Which of 13 crystals of space group I-42m has a transverse speed of sound of 1.84 km/s within 0.08 km/s? Transverse speed of sound is calculated one candidate at a time with r2SCAN in VASP.

Each candidate's mean nearest-neighbour distance is already known from earlier calculations:

\begin{tabular}{lr}
\hline
candidate & mean nearest-neighbour distance (Å) \\
\hline
Ca2InAgSe4 & 2.68 \\
Cu2HgSiS4 & 2.24 \\
ScGaAg2S4 & 2.38 \\
Mg2AlCuTe4 & 2.67 \\
BeAg2GeS4 & 2.26 \\
AlCd2AgSe4 & 2.50 \\
Cu2HgI4 & 2.65 \\
AlCd2AgTe4 & 2.71 \\
Cu2HgBr4 & 2.48 \\
Al4SeCN2 & 2.00 \\
BeAg2PbS4 & 2.28 \\
Mg2AlCuS4 & 2.32 \\
AlGaAg2S4 & 2.34 \\
\hline
\end{tabular}

Previous results for crystals of space group I-42m mostly pair a larger mean nearest-neighbour distance with a lower transverse speed of sound, and candidates are chosen accordingly.

The first candidate, AlCd2AgTe4, gives 1.69 km/s. Since the target is undershot, the next candidate is Ca2InAgSe4, whose mean nearest-neighbour distance is smaller at 2.68 Å, and it returns 1.24 km/s. The result for Ca2InAgSe4 runs against the rule of thumb, showing that more than mean nearest-neighbour distance matters. The search continues. Since the result falls short, the next pick has a smaller mean nearest-neighbour distance: AlCd2AgSe4 at 2.50 Å, yielding 1.78 km/s. This crystal is the one looked for, and the search ends here.